At which biaxial strain in the (0001) plane does BiSbTeSe2 (R3m) reach a band gap of 0.94 eV, within 0.01 eV? We determine this by B3LYP calculations with PySCF. We took the crystal structures from an earlier relaxation with PBE+D3(BJ). Keep in mind that calculations are possible at -1.2, 0, +1.2 and +2.4 % and at no other settings.

We begin with 0 %, which yields 1.00 eV.

Too high. To learn the direction, we make a second run at +2.4 %, which yields 0.94 eV.

The search ends at +2.4 %: the value 0.94 eV meets the target of 0.94 eV, after two runs.